At what biaxial strain in the (001) plane does the mean nearest-neighbour distance of ZrHf4N5 (Immm) reach 2.245 Å, to within 0.001 Å? We answer this with calculations using PBEsol in VASP. We are restricted to the settings 0, +0.5, +1 and +1.5 %, and no other runs can be performed.

Starting at 0 %, we find 2.237 Å. So far the value is too low. Since stretching a crystal usually moves its atoms apart, the next setting should lie on the side that corrects this, and we therefore try +0.5 %, which gives 2.240 Å.

From a linear estimate through the last two runs, the target should lie near +1.33 %. The closest setting on offer is +1.5 %, which gives 2.246 Å. This is within the tolerance of the target, so the search ends here.